### Tuning the phonon-limited electron mobility at 300 K of GaBPN (P3m1) by biaxial strain in the (0001) plane

We want to find the biaxial strain in the (0001) plane at which the phonon-limited electron mobility at 300 K of GaBPN (P3m1) reaches 1104 cm²/(V s), within 10 cm²/(V s). To answer this, we run calculations with PBEsol in Quantum ESPRESSO. The mobility also draws on other calculations: HSE06 bands from VASP, and GGA electron–phonon couplings from Quantum ESPRESSO. Only the settings -3, -1.5, 0, +1.5 and +3 % are open to us for calculations.

We begin with a run at -1.5 %, which gives 1074 cm²/(V s).
The result falls short of the target. To find the direction, we need a second run, and at +1.5 % it gives 932 cm²/(V s).
The direction of the last step is wrong, so we go to the other side, to -3 %, where the result is 1105 cm²/(V s).
The search stops here, with three runs in total, because this value matches 1104 cm²/(V s) closely enough.
By interpolation between the runs, the value of exactly 1104 cm²/(V s) corresponds to about -2.95 %.